The aim of this search is to find the pressure at which the change in volume per atom of NaBiO3 (R-3) reaches −3.86 %, within 0.50 %. Each setting is checked by a calculation with PBE in VASP 6.6.1. Runs are possible only at the following settings: 1.5, 3, 4.5 and 6 GPa.

The search begins at 6 GPa, where the calculation gives −8.84 %. With the starting setting at the edge of what is available and its result below the target, the search can only proceed in one direction. It moves to 3 GPa, where the calculation returns −5.00 %.

A linear estimate based on the last two runs gives about 2.1 GPa, and the run at the nearest available setting, 1.5 GPa, results in −2.70 %. The search ends without a setting that satisfies the tolerance. Its best result comes from 3 GPa, at −5.00 %. Since the target of −3.86 % falls between the values for the adjacent settings 1.5 GPa and 3 GPa, a linear estimate between them puts the matching setting near 2.3 GPa.